The pressure that brings the lattice parameter a of Si2SnCO8 (P3m1) to 5.228 Å ± 0.004 Å is sought, using PBEsol in the unnamed code. The answer must come from runs at 0, 1.5, 3, 4.5 and 6 GPa, since these are the only settings that can be computed.

Run 1 is at 0 GPa: 5.279 Å. Pressure usually shortens the lattice parameters. As the value is too high, 3 GPa is the next setting to try. It gives 5.240 Å. The last two runs, joined by a straight line, meet the target at roughly 3.9 GPa. The next run is at 4.5 GPa: 5.221 Å. Look at 3 GPa and 4.5 GPa. No other setting lies between them. The target of 5.228 Å falls between their results. But both results miss the tolerance. So the search ends with 4.5 GPa as the closest, at 5.221 Å. Drawing a straight line between the two results gives about 3.9 GPa.